Sought is a crystal among 13 crystals of three elements whose mean nearest-neighbour distance lies within 0.0300 Å of 2.1589 Å. Calculations use PET-MAD-S 1.6 in UPET, one candidate after another.

Already available for every candidate is its mean atomic mass:

| candidate | structure | mean atomic mass (u) |
|---|---|---|
| ZrPb3F10 | Pmmm | 64 |
| Hf3C2N | I4/mmm | 96 |
| Ti4CN3 | C2/m | 31 |
| Mg3ZnTe4 | Cmmm | 81 |
| WMoC | Pca2_1 | 97 |
| Mg2CdBi2 | P-3m1 | 116 |
| BaZrSe3 | cubic perovskite | 93 |
| HfVSi2 | P2_1/m | 71 |
| Zr10Al6O | P-31m | 64 |
| TiNbN2 | P4/nmm | 42 |
| ZnGeP2 | R3m | 50 |
| In5AgS8 | F-43m | 67 |
| Al3GaO6 | R-3 | 25 |

To choose the next candidate, use the trend seen earlier for crystals of three elements: those with a higher mean atomic mass mostly have a larger mean nearest-neighbour distance.

1. Candidate one, ZrPb3F10, has a mean nearest-neighbour distance of 2.3315 Å.
2. The result lies above the target, so ZnGeP2, whose mean atomic mass is lower at 50 u, is tried. It gives 2.3141 Å.
3. Too high. Next is TiNbN2, chosen for its lower mean atomic mass of 42 u, and it gives 2.1172 Å.

Based on the results so far and the search rule, the mean atomic mass of the wanted crystal should lie between 42 u and 50 u. None of the untried candidates has a value there, so the search stops without a result. The closest value, 2.1172 Å, belongs to TiNbN2.